# Screening crystals of space group I-42m by band gap

This search runs through 13 crystals of space group I-42m, one calculation at a time, until one has a band gap of 2.074 eV, within 0.100 eV. All calculations use PBE in GPAW 26.7.0. Here is the volume per atom for each candidate, as found in earlier calculations.

```json
[
  {"candidate": "Mg4SnPbP4", "volume per atom (Å³)": 21.85},
  {"candidate": "Na3NbO8", "volume per atom (Å³)": 13.05},
  {"candidate": "TiCu4S4", "volume per atom (Å³)": 17.73},
  {"candidate": "Rb3NbO8", "volume per atom (Å³)": 17.74},
  {"candidate": "Mg2Sc2GaInC4", "volume per atom (Å³)": 15.67},
  {"candidate": "SiSn7", "volume per atom (Å³)": 26.75},
  {"candidate": "Si7Sn", "volume per atom (Å³)": 22.08},
  {"candidate": "Rb3NbTe4", "volume per atom (Å³)": 57.34},
  {"candidate": "NaLaTi2O6", "volume per atom (Å³)": 11.79},
  {"candidate": "KLaTi2O6", "volume per atom (Å³)": 12.16},
  {"candidate": "CaZrAl2Se6", "volume per atom (Å³)": 22.78},
  {"candidate": "ZrHf2TiO8", "volume per atom (Å³)": 11.18},
  {"candidate": "Mn2InCuTe4", "volume per atom (Å³)": 30.66}
]
```

Among crystals of space group I-42m, a larger volume per atom has mostly gone together with a smaller band gap in earlier results, and the search makes use of this.

The first candidate is KLaTi2O6, whose band gap comes out at 1.946 eV. The last result lies below the target, which calls for a smaller volume per atom. The candidate ZrHf2TiO8, at 11.18 Å³, yields 3.348 eV. The last result lies above the target, which calls for a larger volume per atom. The candidate NaLaTi2O6, at 11.79 Å³, yields 2.077 eV. The target of 2.074 eV has now been reached closely enough, and this crystal ends the search after three runs.